Status of the search among crystals of two elements for a wanted mean nearest-neighbour distance

I have 15 crystals of two elements to choose from, and I want one with a mean nearest-neighbour distance of 2.4789 Å within 0.0300 Å. I compute the mean nearest-neighbour distance for one candidate at a time, with LDA in GPAW 26.7.0.

Here is the mean atomic mass of every candidate, known in advance.

```
candidate	mean atomic mass (u)
NbSi2 (I4/mmm)	50
Ge2C (I4_1/amd)	52
PdPt (R-3m)	151
Al5In2 (C2/m)	52
ZnNi (WC type)	62
Hf2Si (R-3m)	128
Pd3Te (Fm-3m)	112
ZrSi (Cmmm)	60
TaMo7 (C2/m)	107
VGa (Cmcm)	60
Ag2Se (I4/mmm)	98
NbPt (Pmma)	144
MgS (rock salt)	28
Al2O3 (R-3c)	20
FeSi (P2_13)	42
```

For crystals of two elements, the mean nearest-neighbour distance is mostly larger where the mean atomic mass is higher, according to earlier results. This guided my choice.

The first calculation, for FeSi, gives 2.2465 Å. The value is too low. So the next pick is ZnNi, whose mean atomic mass is higher, at 62 u. It gives 2.4602 Å. I therefore ended the search here, since this is the crystal I set out to find.